I looked for the uniaxial strain along y at which Ru (hcp) has a shortest interatomic distance of 2.601 Å, within 0.003 Å. The runs used PBE in the unnamed plane-wave code. We can only run it at -5.91, -0.62, 0 and +1.08 %.

First I tried -0.62 %. The result was 2.656 Å.

The value is too high. From physics, stretching a crystal usually moves its atoms apart. So the next run uses -5.91 %. The result is 2.602 Å.

This lies within the tolerance of the target. The search took two runs.